Search among sheets that contain selenium for a given minimum direct gap

Using r2SCAN+D3(BJ) in VASP, candidates from 10 sheets that contain selenium are calculated in turn to find a minimum direct gap of 1.690 eV, within 0.070 eV.

From earlier calculations, mean nearest-neighbour distance for each candidate is as follows.

| candidate | form | mean nearest-neighbour distance (Å) |
|---|---|---|
| Bi2Sb4Te3Se6 | single layer | 2.8615 |
| ScSbSe3 | single layer | 2.7213 |
| Zr2Se3S | single layer | 2.6258 |
| AlSe | single layer | 2.4475 |
| Ga4Se3S | single layer | 2.4066 |
| GaInSe2 | parallel, Se over Se | 2.5548 |
| Ga2In2Se3S | single layer | 2.5090 |
| GaInTeSe | 3 layers | 2.6332 |
| Ga3InSe4 | single layer | 2.4751 |
| Mo4Te2SeS5 | 2 layers | 2.4607 |

For sheets that contain selenium, earlier calculations found a smaller minimum direct gap mostly where the mean nearest-neighbour distance is larger. The next candidate is picked on that basis. Starting with Ga4Se3S: 2.644 eV. The value lies above the target. A larger mean nearest-neighbour distance is called for, and GaInSe2, at 2.5548 Å, gives 1.692 eV. The search ends here, with this crystal as the answer.